Runs with PBEsol in GPAW 26.7.0 were used to locate the pressure at which the density of ZrNb3Al2C2 (P3m1) equals 6.30 g/cm³ to within 0.01 g/cm³. The set of possible settings is fixed: 0, 1.5, 3 and 6 GPa.

Starting at 6 GPa, the result is 6.46 g/cm³. So far the value is too high. The next setting follows from the fact that pressure raises the density, which points to 3 GPa. Its result is 6.36 g/cm³. A linear estimate from the last two points puts the target near 1.2 GPa. The closest setting that can be run is 1.5 GPa, and it gives 6.31 g/cm³. That meets the target within the tolerance, and the search ends there.